The question addressed here is which thickness of a film with (11-20) faces yields a minimum direct gap of 3.121 eV for Zn2Cd2SeS3 (R3m), within 0.030 eV. It is answered by HISS calculations in the unnamed plane-wave code. The structures used here were obtained from a previous relaxation with HSE06. The settings accessible to the calculations are restricted to 4, 6, 8 and 10 Å.

The search is started at 8 Å, which yields 3.223 eV.

A second run is required because the first value lies above the target and a single point does not indicate the direction. At 10 Å, 3.103 eV is obtained.

The target value, 3.121 eV, is thus reached within the tolerance, and the search was stopped.